Objective: the pressure at which Au (fcc) has a Young's modulus of 97.2 GPa, to within 3.0 GPa. Method: PBEsol as implemented in Quantum ESPRESSO. Calculations are available only at the following settings: 0, 3, 6 and 12 GPa.

The first run, at 0 GPa, gives 70.7 GPa.

With the first result, obtained at the end of the range, lying below the target, the remaining candidates all lie on one side. 6 GPa follows and yields 87.3 GPa.

Taking the last two results as linear gives about 9.6 GPa for the target. The nearest available setting is 12 GPa, with 103.3 GPa.

The target of 97.2 GPa falls between the results of the adjacent settings 6 GPa and 12 GPa, and neither result lies within the tolerance, so no setting qualifies. The best available is 12 GPa, giving 103.3 GPa. Interpolating linearly gives an estimate of about 9.7 GPa.